**Adjustment of biaxial strain in the (001) plane to set the density of Zr2HfTiO8 (Cmmm)**

The density of Zr2HfTiO8 (Cmmm) was to be brought to 6.355 g/cm³, within 0.010 g/cm³, by choice of the biaxial strain in the (001) plane. The runs used PET-MAD-S 1.6 in UPET. Runs were possible only at the following settings: -3, -2, -1 and 0 %.

A first run at 0 % gave 6.112 g/cm³.

The value so far was too low. Since stretching a crystal usually lowers its density, the next run used −2 %, which gave 6.277 g/cm³.

The last two runs, joined by a straight line, met the target near −2.9 %. The next run used −3 %, as near as was available, and gave 6.359 g/cm³.

This was close enough to 6.355 g/cm³, and the search was closed after three runs.